Among 11 crystals of space group Pna2_1, I looked for a minimum direct gap of 2.1 eV to within 0.1 eV, calculating one candidate at a time with PBEsol in SIESTA.

Before choosing, it helps to look at the mean nearest-neighbour distance of the candidates, which earlier calculations have already supplied. The table below gathers them.

| candidate | mean nearest-neighbour distance (Å) |
|---|---|
| ZnGeN2 | 1.91 |
| MgGeP2 | 2.39 |
| MgSiAs2 | 2.43 |
| NaGaO2 | 1.97 |
| MgSiSb2 | 2.64 |
| CdP2 | 2.29 |
| Zn2NCl | 2.05 |
| MgGeAs2 | 2.49 |
| MgGeSb2 | 2.70 |
| ZnSiN2 | 1.82 |
| MgSiP2 | 2.32 |

Earlier results offer a useful hint for crystals of space group Pna2_1. Those with a larger mean nearest-neighbour distance mostly have a smaller minimum direct gap, so I chose with that in mind.

The search opens with ZnSiN2, whose minimum direct gap turns out to be 3.8 eV. That is too high, so next comes a crystal with a larger mean nearest-neighbour distance: CdP2, with 2.29 Å. It gives 1.8 eV. The result is below the target, so I picked Zn2NCl, whose mean nearest-neighbour distance is smaller at 2.05 Å. It gives 2.2 eV. That value is what I was looking for, so the search ends with this crystal.